### Looking through crystals of space group Pnma for a given minimum optical phonon frequency

The question is which of 13 crystals of space group Pnma has a minimum optical phonon frequency of 34.3 cm⁻¹, within 4.0 cm⁻¹. We calculate the minimum optical phonon frequency with PET-OMAD-S in UPET, one candidate at a time.

The table below lists the bulk modulus for every candidate, taken from earlier calculations.

```
candidate  bulk modulus (GPa)
HfRuSi                 186.70
PbBr2                   19.91
K2S3                    17.77
Sc2PbTe4                42.20
Ca2Si                   37.16
HfNiSi                 170.42
MgAgN                  118.01
HfPdSi                 165.20
Ta2C3                  244.40
ZrMoSi                 170.18
ZrNiSi                 160.27
TlAgTe                  42.80
TiSi                   145.04
```

We can lean on what is known for crystals of space group Pnma. There, those with a higher bulk modulus have mostly shown a higher minimum optical phonon frequency, and this guides the choice. Let's begin with Ca2Si. Its minimum optical phonon frequency is 96.1 cm⁻¹. Too high. We go to a lower bulk modulus and take K2S3, whose bulk modulus is 17.77 GPa. That gives 36.0 cm⁻¹. So this crystal is the match, and the search ends after two runs.